**Finding the strain along [0001] under uniaxial stress that gives MoN (P6_3mc) its target mean nearest-neighbour distance**

The question for MoN (P6_3mc) is at which strain along [0001] under uniaxial stress its mean nearest-neighbour distance reaches 2.1517 Å, within 0.0007 Å. We answer it with PET-OMAD-S calculations in UPET 0.3.1. The settings available for runs are -1, -0.5, 0, +0.5 and +1 %, and only those.

Starting point: −0.5 %, which gives 2.1474 Å. So far the result is too low. We know that stretching a crystal usually moves its atoms apart, so that points to +0.5 % as the next setting. It gives 2.1532 Å.

With the target somewhere between −0.5 % and +0.5 %, we pick 0 % from that range. It comes out at 2.1499 Å. Neither 0 % nor +0.5 % gets within the tolerance, although the target of 2.1517 Å lies between their results. The closer of the two is +0.5 % (2.1532 Å). Drawing a straight line between them, the target would be reached at roughly +0.27 %.